This search covers 8 point defects in crystals that contain zinc. The goal is a substitution energy of 0.9 eV within 0.1 eV, and we calculate candidates one at a time using PET-OMAD-S in UPET.

From earlier calculations, the change in volume per atom is already known for every candidate:

| candidate | crystal structure | defect | change in volume (%) |
|---|---|---|---|
| ZnCu2GeTe4 | I-4 | Ga-doped, cell of 40 atoms | -0.270 |
| Mg2ZnO3 | P-3m1 | Sn-doped, +1.2% biaxial strain in the (0001) plane, cell of 24 atoms | 3.630 |
| ZnCdSe2 | P-4m2 | Al-doped, cell of 32 atoms | 0.680 |
| ZnS | P6_3mc | Cl-doped, cell of 36 atoms | 1.166 |
| ZnO | rock salt | Mg-doped, cell of 32 atoms | -0.227 |
| ZnSiAs2 | I-42d | Al-doped, cell of 32 atoms | 0.727 |
| Cu2ZnSnS4 | I-4 | Cd-doped, cell of 32 atoms | 1.582 |
| Zn2Ni2SbAs | P4mm | Si-doped, cell of 24 atoms | 0.691 |

In earlier results for point defects in crystals that contain zinc, the ones whose change in volume per atom is larger mostly have a substitution energy that is higher, so the change in volume per atom is a useful guide here.

Our first calculation is for Si-doped Zn2Ni2SbAs and gives 0.0 eV.

Too low a value calls for a larger change in volume per atom. The candidate Cl-doped ZnS, with 1.166 %, is calculated next and gives 0.9 eV.

This is the crystal we were looking for, so the search stops here.